Using CHGNet 0.3.0+D3(BJ) in the chgnet package, candidates from 9 films with (11-20) faces are calculated in turn to find a surface energy of 0.549 J/m², within 0.010 J/m². Known mean nearest-neighbour distance of the candidates, taken from earlier calculations:

```
candidate         crystal structure    film  mean nearest-neighbour distance (Å)
Al2GaAsP2(11-20)               P3m1   7.9 Å                                2.345
Ga3AlAs4(11-20)                P3m1  10.1 Å                                2.429
MgZnTe2(11-20)                  R3m   6.6 Å                                2.633
MgZnO2(11-20)                  R-3m   6.1 Å                                2.003
CdZnS2(11-20)                  P3m1   6.0 Å                                2.345
LiAgCl2(11-20)                  R3m   4.0 Å                                2.426
Zn2SeS(11-20)                   R3m   5.9 Å                                2.325
InP(11-20)                 wurtzite   8.3 Å                                2.507
K2BrCl(11-20)                  R-3m   6.9 Å                                3.131
```

The choice follows earlier results for films with (11-20) faces: those with a larger mean nearest-neighbour distance mostly have a lower surface energy.

The search begins with CdZnS2(11-20), whose surface energy is 0.451 J/m². Since the value is too low, Zn2SeS(11-20) is tried next for its smaller mean nearest-neighbour distance of 2.325 Å. It gives 0.555 J/m². Close enough to 0.549 J/m², so this crystal is the one looked for.